# Search over pressure for a prescribed band gap in NbBiC2 (P6_3mc)

Calculations with PBE+D3(BJ) in GPAW 26.7.0 were used to find the pressure that brings the band gap of NbBiC2 (P6_3mc) to 0.249 eV within 0.006 eV. Calculations are available only at 0, 0.5, 1 and 2 GPa.

At 0.5 GPa, the first calculation yields 0.280 eV. Too high. With only one run, the direction is unknown, so 0 GPa was tried next. The result is 0.314 eV. The last two results, connected by a straight line, meet the target at about 0.96 GPa. At 1 GPa, the closest available setting, the result is 0.249 eV. The result agrees with the target of 0.249 eV within the tolerance, so no further runs were made.